### Worked exercise: screening gallium-doped crystals for a given substitution energy

We searched among 12 gallium-doped crystals for one with a substitution energy of -0.18 eV, within 0.03 eV, calculating the substitution energy of one candidate at a time with r2SCAN in GPAW 26.7.0. The distance to the site's neighbours of each candidate was already known from earlier calculations and is listed below.

```
candidate  crystal structure                      defect  mean distance to neighbours (Å)
WMoSi4                    P2  Ga-doped, cell of 36 atoms                           2.6473
Si13Ge3                   Cm  Ga-doped, cell of 32 atoms                           2.4155
Ti3Al               P6_3/mmc  Ga-doped, cell of 24 atoms                           2.8450
Si2Ge3C                 P3m1  Ga-doped, cell of 24 atoms                           2.3556
PdIrGe                P4/nmm  Ga-doped, cell of 24 atoms                           2.5044
InCuSe2                I-42d  Ga-doped, cell of 32 atoms                           2.4603
SiGe5                   C2/m  Ga-doped, cell of 24 atoms                           2.4350
Si5Ge6Sn                  Pm  Ga-doped, cell of 24 atoms                           2.4388
Si3Ge                   Pmma  Ga-doped, cell of 32 atoms                           2.4139
SiGe7                   Amm2  Ga-doped, cell of 32 atoms                           2.4508
Si                      Ia-3  Ga-doped, cell of 32 atoms                           2.4510
WSiC2                 P6_3mc  Ga-doped, cell of 32 atoms                           2.0702
```

The choice was guided by earlier results for gallium-doped crystals: among them, a larger distance to the site's neighbours mostly came with a lower substitution energy.

Starting with Ga-doped WMoSi4, we found a substitution energy of 0.03 eV.

Being too high, the result led to the choice of Ga-doped Ti3Al, a crystal with a larger distance to the site's neighbours of 2.8450 Å, which yielded -0.17 eV.

The result was within the tolerance of the target, which identified this crystal as the one sought.